Problem: at which strain along [010] under uniaxial stress does the mean nearest-neighbour distance of MgZnO2 (Cm) reach 2.000 Å, within 0.001 Å? Calculations with SevenNet-0 in SevenNet answer this. The set of settings for which results can be obtained is limited to -2.4, -1.2, 0, +1.2 and +2.4 %.

The search begins at 0 %, where the value is 1.995 Å. The value so far is too low. Since stretching a crystal usually moves its atoms apart, the next run uses +1.2 %. It gives 1.997 Å. Fitting a straight line to the last two runs gives roughly +3.0 %. The closest setting is +2.4 %, where the value is 1.999 Å. The tolerance is met, so no further run is needed.